**The volume per atom of crystals of space group Cmmm and selection of a candidate with the target value**

The aim was to find which of 15 crystals of space group Cmmm has a volume per atom of 18.5 Å³ to within 0.7 Å³. Candidates were calculated one after another with the unnamed plane-wave code at the r2SCAN level. The following table gives the known mean atomic mass for each candidate.

```
candidate  mean atomic mass (u)
Ba                          137
HfMo                        137
TiSi3O8                      22
CaCd3F8                      44
Ge                           73
MgW                         104
TiAl2                        34
Si3SnO8                      28
AlV                          39
Al3Ni5                       47
BaCa3F8                      34
AlNi                         43
TiSi                         38
Mg3CdTe4                     87
SnSiO4                       35
```

The choice of the next candidate was based on earlier results for crystals of space group Cmmm, according to which a higher mean atomic mass is mostly accompanied by a larger volume per atom.

Initially, AlV was calculated, and its volume per atom was found to be 14.0 Å³. A crystal with a higher mean atomic mass was required, since the result was too low. For Al3Ni5, with 47 u, the calculation yielded 11.3 Å³. With Al3Ni5, the result departed from the target despite the rule of thumb, so the mean atomic mass is evidently not decisive on its own. The search was then continued. Since the value fell short of the target, Ge, with a higher mean atomic mass of 73 u, was calculated next, yielding 18.7 Å³. This crystal matches the target of 18.5 Å³ within the tolerance and was accordingly taken as the result of the search.